### How I found the share of S replaced by P for a chosen volume per atom in YS (rock salt)

The question is at which share of S replaced by P the volume per atom of YS (rock salt) reaches 22.0 Å³, within 0.1 Å³. I answered it with PET-OMAD-S calculations in UPET. For this I'm restricted to runs at 0, 25, 50, 75 and 100 %.

At 0 % the first calculation gives 20.3 Å³.

A run at one limit of the range gave a value that is too low. The search can only move inward from there. Next comes 50 %, with a result of 21.2 Å³.

Fitting a straight line to the last two points puts the target near 94 %, so I ran the closest available setting, 100 %, and got 22.0 Å³.

That falls inside the tolerance, and the search took three runs in total.